Ga2AsP (Pmc2_1): volume per atom against strain along [010] under uniaxial stress

At what strain along [010] under uniaxial stress does the volume per atom of Ga2AsP (Pmc2_1) reach 23.33 Å³, within 0.02 Å³? To be settled by GFN1-xTB calculations in tblite 0.8.0. We are restricted to 0, +1.2, +2.4 and +3.6 %. Any other setting cannot be run.

Run 1, at 0 %, gives 23.19 Å³. As the value is too low and stretching a crystal usually gives it more volume, the search moves to +1.2 %. This gives 23.33 Å³. That meets the target of 23.33 Å³ within tolerance. No further runs needed.